Exercise: find the pressure for which the density of ZnGeN2 (P-6m2) equals 5.446 g/cm³ to within 0.007 g/cm³. We use PBE+D3(BJ), as implemented in VASP. The calculations are limited to the settings 0, 0.5, 1 and 1.5 GPa.

Step 1: run at 1.5 GPa. The value is 5.544 g/cm³. The value so far is too high. We know that pressure raises the density. This tells us which side to search. The next setting is 1 GPa, and it gives 5.498 g/cm³. A straight line through the last two runs reaches the target at about 0.43 GPa. The nearest available setting is 0.5 GPa. It gives 5.450 g/cm³. The tolerance is met. The search took three runs.

Here are all the runs in a single table. The rows follow the sequence of the work.

```
pressure (GPa)  density (g/cm³)
1.5                       5.544
1                         5.498
0.5                       5.450
```